The task is to find, among 9 crystals of two elements, a crystal whose maximum zone-centre phonon frequency without LO shift is 332 cm⁻¹, with a tolerance of 4 cm⁻¹. Each candidate is calculated in turn using HSE06 in the unnamed plane-wave code.

As a guide, the table below shows the mean atomic mass of each candidate, known beforehand.

```
candidate     structure  mean atomic mass (u)
Ta3Ir             Pm-3n                 183.8
LaGa2          I4_1/amd                  92.8
In2Ag      antifluorite                 112.5
ZrS2              Fd-3m                  51.8
Nb2Mo3           I4/mmm                  94.7
FeNi3        Cu3Au type                  58.0
ZnN         zinc blende                  39.7
NiPt          CsCl type                 126.9
Al5Ag              C2/m                  40.5
```

Since earlier results for crystals of two elements show the maximum zone-centre phonon frequency without LO shift mostly to be lower when the mean atomic mass is higher, the candidates are chosen with this in mind.

The first candidate is In2Ag, whose maximum zone-centre phonon frequency without LO shift comes out as 124 cm⁻¹.

That is too low, so the next candidate is a crystal with a lower mean atomic mass: ZnN, whose mean atomic mass is 39.7 u. It gives 380 cm⁻¹.

The last two results, taken on a straight line, point to a mean atomic mass of about 53.4 u. We therefore take ZrS2, whose mean atomic mass of 51.8 u is nearest, and obtain 333 cm⁻¹.

This is the crystal that was sought, so the search stops after three runs.